The question is at which pressure the linear thermal expansion coefficient at 300 K of GeO2 (rutile) reaches 4.1 ×10⁻⁶/K, within 0.1 ×10⁻⁶/K. Calculations with PBEsol in VASP answer it. Calculations can be performed at 0, 4, 8 and 12 GPa and at no other setting.

The search starts at 0 GPa. The result is 5.5 ×10⁻⁶/K. Run 1 used the outermost setting. The value was above the target. Settings past this end do not exist. The search therefore continues inward with 8 GPa. This run gives 4.1 ×10⁻⁶/K. The condition is fulfilled. No further runs are needed.